To find the biaxial strain in the (001) plane at which the minimum direct gap of GeSnO4 (P2_1/c) comes to 0.66 eV within 0.01 eV, we ran PBE calculations in VASP 6.6.1. Runs were only possible at 0, +1, +2 and +3 %.

The first run, at 0 %, gave 0.73 eV.

After the first run at the end of the range gave too high a value, the only settings left were on one side of it. We ran +1 % next. The result was 0.66 eV. It lay within the tolerance, and the search stopped there.